Here I determine, with PET-OMAD-S calculations in UPET, the biaxial strain in the (001) plane at which Cs2YAgCl6 (Fm-3m) has a strain normal to the plane of 1.64 % within 0.20 %. Runs were possible only at -2, -1, +1 and +2 %, so the answer is limited to these settings.

Starting at −1 %, I get 0.99 %.

The last result was too low. Since a crystal that is stretched in a plane usually gets thinner across it, the target lies toward −2 %, and that run gave 2.02 %.

Between −2 % and −1 % there is no further setting to try, and the target of 1.64 % lies between their results. Neither result is within the tolerance, so I report the closer one, −2 %, with 2.02 %. Linear interpolation suggests the target would be reached at about −1.6 %.